Crystals of space group P3m1 with a given maximum zone-centre phonon frequency without LO shift

Which of 9 crystals of space group P3m1 has a maximum zone-centre phonon frequency without LO shift of 344.5 cm⁻¹, within 3.0 cm⁻¹? The maximum zone-centre phonon frequency without LO shift is calculated for one candidate at a time with optB88-vdW in SIESTA 5.4.2. For each candidate, the volume per atom from earlier calculations is as follows.

```
candidate	volume per atom (Å³)
GaInP2	24.1
ZrSeS	24.4
ZrHfSeS3	23.1
Zn6Te2Se3S	24.6
MoSeS	19.7
LuYO3	13.3
NaInBr4	29.1
GaInAsP	25.5
TiSeS	21.1
```

The choice is guided by earlier results for crystals of space group P3m1, in which the maximum zone-centre phonon frequency without LO shift is mostly lower where the volume per atom is larger.

For ZrHfSeS3, the first candidate, the maximum zone-centre phonon frequency without LO shift comes out as 325.0 cm⁻¹. To raise the result, TiSeS, with a smaller volume per atom of 21.1 Å³, is calculated next: 344.5 cm⁻¹. It is thus the crystal sought, found after two runs.